## Finding the biaxial strain in the (110) plane that gives TiNbN2 (P4/mmm) a chosen mean nearest-neighbour distance

The biaxial strain in the (110) plane is varied until the mean nearest-neighbour distance of TiNbN2 (P4/mmm), calculated with CHGNet 0.3.0 in the chgnet package, lies within 0.003 Å of 2.119 Å. The choice is limited to 0, +0.8, +1.6 and +2.4 %, since runs are possible only there.

The first result, at +0.8 %, is 2.156 Å.

The result lies above the target, and one run cannot tell which way to move. Trying +1.6 % gives 2.138 Å.

Through the last two results, a straight line meets the target at about +2.44 %, so the next run is at +2.4 %. It gives 2.121 Å.

The search therefore ends, since the result is within the tolerance.

The following table gives every run in the sequence in which it was carried out.

<table>
<tr><th>strain (%)</th><th>mean nearest-neighbour distance (Å)</th></tr>
<tr><td>0.8</td><td>2.156</td></tr>
<tr><td>1.6</td><td>2.138</td></tr>
<tr><td>2.4</td><td>2.121</td></tr>
</table>